A crystal is sought among 12 crystals that contain tin whose band gap lies within 0.05 eV of 1.96 eV. The candidates are calculated in turn with HSE06@PBE, run in GPAW. The crystal structures were relaxed beforehand with rev-vdW-DF2.

The search is guided by the mean atomic mass, which is known for all candidates:

\begin{tabular}{lr}
\hline
candidate & mean atomic mass (u) \\
\hline
MgSnF4 (Pmn2\_1) & 36.5 \\
Ge7SnTeSe5S2 (Pm) & 75.9 \\
Sn4AsClF4 (Cm) & 66.1 \\
SnO (Pmn2\_1) & 67.4 \\
SiSnS2F2 (Pmn2\_1) & 41.5 \\
GeSnTeS (R3m) & 87.8 \\
Ge7SnSe6S2 (Pm) & 72.8 \\
GeSnS2 (Pma2) & 63.9 \\
Ge6Sn2Se5S3 (Pm) & 72.8 \\
Ge7SnSe8 (Cm) & 78.7 \\
GeSnS4 (P-3m1) & 53.3 \\
SrSn3O4 (Cm) & 63.5 \\
\hline
\end{tabular}

For crystals that contain tin, earlier results suggest that a higher mean atomic mass usually comes with a smaller band gap, so the choice follows that trend.

1. The search begins with Ge7SnSe6S2, and the result is 1.07 eV.
2. This is too low, so a crystal with a lower mean atomic mass is taken next: SrSn3O4, with 63.5 u. It gives 1.41 eV.
3. A linear estimate places the target near a mean atomic mass of 48.5 u. The next candidate is GeSnS4 (53.3 u), the closest of those remaining, with a result of 1.36 eV.
4. With GeSnS4, the value went in the wrong direction. The mean atomic mass evidently does not decide the result on its own, and the search goes on. Since the value falls short of the target, we turn to a crystal with a lower mean atomic mass, SiSnS2F2 (41.5 u). Its result is 1.93 eV.

This matches the target of 1.96 eV within the tolerance. The crystal sought has been found.